This section describes how I searched for the strain along the line at right angles to a shortest lattice vector under uniaxial stress at which the minimum direct gap of InS (single layer) equals 2.238 eV within 0.010 eV, with calculations at the r2SCAN level in the unnamed code. Only 0, +0.8, +1.6 and +3.2 % can be used as settings.

The first run, at +3.2 %, gives 2.057 eV. The value from the first run, taken at an end of the range, was too low. The settings left to try all lie on the same side of it. Of these, +1.6 % is next, with a result of 2.176 eV. A linear estimate from the last two points gives about +0.77 %, so I chose the nearest available setting, +0.8 %. This yields 2.232 eV. The value is within the tolerance, so the search was complete after three runs.